Among 12 crystals of three elements, one with a maximum zone-centre phonon frequency without LO shift of 622.97 cm⁻¹ (tolerance 20.00 cm⁻¹) is wanted. Candidates are calculated singly with LDA in CP2K 2026.2. The candidates and their known mean atomic masses are listed here.

```
candidate	structure	mean atomic mass (u)
Si5Sn2Pb	P-42m	73.1
Hg5Se2S3	R3m	125.7
SnPbSe2	P4/nmm	121.0
Ga2SbAs	R3m	84.0
MgPb3O4	P4/mmm	88.7
MoTeSe	P-6m2	100.8
ZnTeCl	Pmma	76.1
ScIn2N3	P3m1	52.8
ScAlN2	R-3m	25.0
InBN2	P-4m2	38.4
ZnCdSe2	P3m1	83.9
SnSb2Te4	R-3m	124.7
```

Earlier results for crystals of three elements show that those with a higher mean atomic mass mostly have a lower maximum zone-centre phonon frequency without LO shift. This guides the choice of the next candidate.

For MgPb3O4, the first candidate, the calculated maximum zone-centre phonon frequency without LO shift is 585.97 cm⁻¹. That is too low, so a crystal with a lower mean atomic mass comes next: ZnCdSe2, with a mean atomic mass of 83.9 u. It gives 219.71 cm⁻¹. This runs against the rule of thumb. The result for ZnCdSe2 lies further from the target, so the mean atomic mass does not tell the whole story. Since the value is too low, we choose ScAlN2, whose mean atomic mass is lower at 25.0 u. The result is 698.23 cm⁻¹. Joining the last two results by a straight line gives a mean atomic mass of about 34.3 u. InBN2, with 38.4 u, is nearest among those left and yields 897.19 cm⁻¹. Contrary to the rule of thumb, InBN2 moved the result away from the target. The mean atomic mass alone does not decide. Since the value is too high, we choose ZnTeCl, whose mean atomic mass is higher at 76.1 u. The result is 320.10 cm⁻¹. From a linear estimate, the target lies at a mean atomic mass of about 56.3 u. Among the candidates left, ScIn2N3 is closest with 52.8 u, giving 632.49 cm⁻¹. With this result, the sought crystal is found and the search is complete.